Finding the pressure that gives CoNiRuSi6 (P3m1) a chosen mean nearest-neighbour distance

I tried to determine the pressure at which CoNiRuSi6 (P3m1) reaches a mean nearest-neighbour distance of 2.307 Å, allowing a deviation of 0.001 Å. All runs were done with PBEsol in GPAW. Runs were possible only at 0, 1.5, 3 and 4.5 GPa, so I had to choose from these values.

I started at 0 GPa and got 2.320 Å. The value so far was too high. Since pressure usually brings the atoms closer together, I moved to 1.5 GPa, which gave 2.313 Å. Using the last two runs for a linear estimate, I expected the target at roughly 2.8 GPa. At 3 GPa, the closest setting I had, the result was 2.307 Å. That is close enough to the target of 2.307 Å, and the search ended after three runs.